## Candidates among crystals that contain silicon for a required effective electron mass

Which of 13 crystals that contain silicon has an effective electron mass of 0.533 mₑ, within 0.010 mₑ? The effective electron mass is calculated with LDA in VASP, one candidate at a time. Structural relaxation was carried out in advance with PBEsol. In the following table, the band gap known from earlier calculations is shown for each candidate.

| candidate | structure | band gap (eV) |
|---|---|---|
| LuYSi2O7 | C2 | 4.7 |
| Mg2SiGeO6 | R3 | 4.7 |
| ScInSi2O7 | C2 | 3.6 |
| Si9Ge | Cm | 0.5 |
| ZnCdSiO4 | I2_12_12_1 | 2.1 |
| Mg2ZrSiO6 | Pmm2 | 2.3 |
| ZrSi4GeN8 | Pm | 2.5 |
| HfSi2Ge3N8 | Pm | 2.4 |
| ZnSi2GeO7 | C2 | 3.6 |
| Si3Ge3N8 | R3 | 2.9 |
| ScGaSi2O7 | C2 | 4.1 |
| ZrSi2Ge3N8 | Pm | 2.3 |
| MgZnSi2O6 | I222 | 3.8 |

Earlier results for crystals that contain silicon show that a larger band gap mostly goes with a larger effective electron mass. This is used to guide the choice of candidates.

1. The search is begun with ZrSi2Ge3N8, for which 0.387 mₑ is obtained.
2. Too low a value calls for a larger band gap, and ScInSi2O7, with 3.6 eV, is calculated next, yielding 0.531 mₑ.

This crystal is accordingly taken as the one that was looked for, and no further crystals are examined.